Among crystals of space group P3m1, a crystal with the wanted effective hole mass

The question for this entry: which of 12 crystals of space group P3m1 has an effective hole mass of 0.590 mₑ, within 0.020 mₑ? We calculate the effective hole mass with r2SCAN in the unnamed plane-wave code, one candidate at a time. Before starting, it helps to have the minimum direct gap of each candidate at hand. These values come from earlier calculations:

| candidate | minimum direct gap (eV) |
|---|---|
| YGa2In3N6 | 1.3 |
| MgZnHgTe3 | 0.8 |
| Al3In2BN6 | 0.6 |
| Al2InAsP2 | 2.2 |
| ScBN2 | 2.3 |
| MgZn2CdS4 | 2.2 |
| AlGaInAs3 | 0.6 |
| MgCdS2 | 2.5 |
| Mg3Cd3SeS5 | 1.7 |
| GaB2SbP2 | 0.6 |
| AlGa2In3As6 | 0.4 |
| Zn6Te3Se2S | 1.0 |

A useful guide for crystals of space group P3m1: in earlier results, a larger minimum direct gap mostly came with a larger effective hole mass. We choose candidates with this in mind.

1. The first candidate is Al2InAsP2. Its effective hole mass comes out as 0.291 mₑ.
2. Since we fell short, we look for a larger minimum direct gap. MgCdS2, at 2.5 eV, gives 0.583 mₑ.

This is close enough to the target of 0.590 mₑ, and the search ends with this crystal after two runs.